Locating the thickness of a film with (110) faces at which ZnO (zinc blende) reached the desired minimum direct gap

The search concerned ZnO (zinc blende): at which thickness of a film with (110) faces would its minimum direct gap be 1.50 eV, within 0.02 eV? It was carried out with PBE in VASP 6.6.1. Calculations could be performed at 4.9, 6.5, 8.2 and 9.8 Å, and at these settings alone.

A first run was made at 6.5 Å. It gave 1.35 eV.

The value was too low. Since one run alone did not indicate the direction, a second one followed at 4.9 Å, giving 1.50 eV.

The result was therefore close enough to the target of 1.50 eV, and no further runs were made.